Searching over biaxial strain in the (001) plane for a target in-plane stress in Si2Ge2SnC (I-4m2)

Our question: at what biaxial strain in the (001) plane does the in-plane stress of Si2Ge2SnC (I-4m2) reach -2.155 GPa, within 0.200 GPa? We answer it with r2SCAN calculations in the unnamed code. Runs are possible at -1.6, -0.8, +0.8 and +1.6 %, and at no other setting.

Run one, at +1.6 %, gives 2.336 GPa. So far the value is too high. Since more stretching needs more tensile stress, the search moves to -0.8 %. That run gives -1.187 GPa. A linear estimate from the last two runs puts the target near -1.46 %. We take the closest setting we have, -1.6 %. The result is -2.202 GPa. This is within the tolerance, and the search ends. In total we made three runs.

Here is the full list of runs. The order is the order of calculation.

| strain (%) | in-plane stress (GPa) |
|---|---|
| 1.6 | 2.336 |
| -0.8 | -1.187 |
| -1.6 | -2.202 |